Our task is to find the biaxial strain in the (001) plane for which the volume per atom of Al3Ga2Sb5 (Cm) comes to 29.03 Å³, allowing a deviation of 0.08 Å³. The calculations are done with PET-OMat-S in UPET. Runs were not possible at arbitrary settings. We could use -4.5, -3, -1.5 and 0 % and no others.

We begin at 0 % and obtain 30.15 Å³.

The result so far is too high. Since stretching a crystal usually gives it more volume, the next setting should lie on the side that corrects this, so we ran −3 %, which gave 29.04 Å³.

This result meets the target within the tolerance, so we stopped the search at this point.